At what pressure does the lattice parameter b of TiWS4 (Imma) come to 6.45 Å, within 0.02 Å? Calculations with PBEsol in CP2K will settle this. The calculations are limited to a fixed set of settings, namely 0, 5, 10, 15 and 20 GPa, and no values in between are available.

At 0 GPa, the starting point, the result is 6.88 Å.

The value so far is too high. Since pressure usually shortens the lattice parameters, the next setting should lie on the side this indicates, and so we take 5 GPa, which gives 6.73 Å.

From a linear estimate based on the last two runs, the target should lie near 14.3 GPa. The run at 15 GPa, as close as the settings allow, gives 6.53 Å.

A straight line through the last two runs reaches the target at about 19.0 GPa. The nearest available setting is 20 GPa, and it gives 6.45 Å.

This result is within the tolerance, so the search is finished.